This search looked for a Fermi velocity of 2.146 ×10⁵ m/s, within 0.030 ×10⁵ m/s, among 9 crystals of three elements. The Fermi velocity was computed candidate by candidate with r2SCAN in the unnamed plane-wave code. The crystal structures had been relaxed with r2SCAN+D3(BJ) before these calculations. The table below gives the known mean atomic mass of every candidate.

\begin{tabular}{lrr}
\hline
candidate & structure & mean atomic mass (u) \\
\hline
GaAuO2 & P4/mmm & 75 \\
ReSeS & R3m & 99 \\
ScAgO2 & P4/mmm & 46 \\
InAgO2 & P4/mmm & 64 \\
TaSeS & R3m & 97 \\
NbSeS & R3m & 68 \\
ScAuO2 & P4/mmm & 68 \\
AlAuO2 & P4/mmm & 64 \\
InAuO2 & P4/mmm & 86 \\
\hline
\end{tabular}

Earlier results for crystals of three elements showed that those with a higher mean atomic mass mostly had a higher Fermi velocity. This trend guided the choice of candidates. First, ScAuO2 was calculated. Its Fermi velocity came out as 2.557 ×10⁵ m/s. Above target, so the search moved to a lower mean atomic mass: ScAgO2 (46 u) gave 2.127 ×10⁵ m/s. This was the crystal sought, and the search for 2.146 ×10⁵ m/s ended after two runs.